r2SCAN calculations in VASP, one candidate at a time, seek a transverse speed of sound of 2.16 km/s (within 0.10 km/s) among 13 crystals of space group Pm-3m. The mean nearest-neighbour distance of each candidate is known from earlier calculations:

```
candidate  mean nearest-neighbour distance (Å)
SrPb3S4                                 2.9949
Ti4CN3                                  2.1301
NbV3C4                                  2.1263
Zr3TaC4                                 2.3211
Mg8Si3Ge                                2.7427
TlMo3N                                  2.2645
K3TeF                                   2.8458
Ti3VN4                                  2.1124
Si                                      2.5221
Nb4CN3                                  2.2142
Pb4Te3S                                 3.2037
Sc3InC                                  2.4636
Ba3SnO                                  2.9588
```

Among crystals of space group Pm-3m, those with a larger mean nearest-neighbour distance have mostly had a lower transverse speed of sound in earlier results, and the choice of candidates follows this. First candidate: Mg8Si3Ge, giving 4.71 km/s. The result is too high, so Pb4Te3S follows, with a larger mean nearest-neighbour distance of 3.2037 Å. It yields 1.86 km/s. To bring the value up, SrPb3S4 with a smaller mean nearest-neighbour distance (2.9949 Å) is calculated next: 2.20 km/s. The value falls inside the tolerance, so the search stops with this crystal.